At what biaxial strain in the (001) plane does Ga2AsP (P-4m2) reach a minimum direct gap of 0.85 eV, within 0.02 eV? I addressed this with a series of PBEsol calculations in GPAW. Calculations can be carried out only at the following settings: 0, +1, +2 and +3 %.

My first run used 0 % and gave a value of 0.97 eV. Starting from an extreme setting gave a value that was too high. With every remaining setting on one side, +2 % was tried next, and the result was 0.69 eV. A straight line through the last two runs reaches the target at about +0.9 %. The nearest available setting is +1 %, which gave 0.84 eV. The result agrees with the target within the tolerance, and the search was complete after three runs.